For Al2GaInSe6 (R3), the aim was to find the biaxial strain in the (0001) plane at which the volume per atom reaches 23.1 Å³, to within 0.1 Å³. The calculations were made with PBE in VASP 6.6.1. Runs are possible only at the following settings: -1.2, 0, +1.2 and +2.4 %.

The starting point was 0 %, where the result was 22.8 Å³. It is known that stretching a crystal usually gives it more volume. As the value was too low, the next run used +1.2 %, and the result was 23.1 Å³. With this result the target is met within the tolerance, after two runs.